**The biaxial strain in the (10-10) plane at which YB2 (P6/mmm) attains a prescribed strain normal to the plane**

At which biaxial strain in the (10-10) plane does YB2 (P6/mmm) reach a strain normal to the plane of -0.28 %, within 0.05 %? This is answered with r2SCAN calculations in the unnamed code. Only the settings -1.5, -0.75, +0.75 and +1.5 % are available for calculation.

Run 1 is at +1.5 % and gives -0.48 %. The last result was too low. The relevant physical fact is that a crystal that is stretched in a plane usually gets thinner across it. Accordingly, +0.75 % was chosen next. This run gave -0.25 %. The deviation from -0.28 % is within the tolerance. In total, the search took two runs.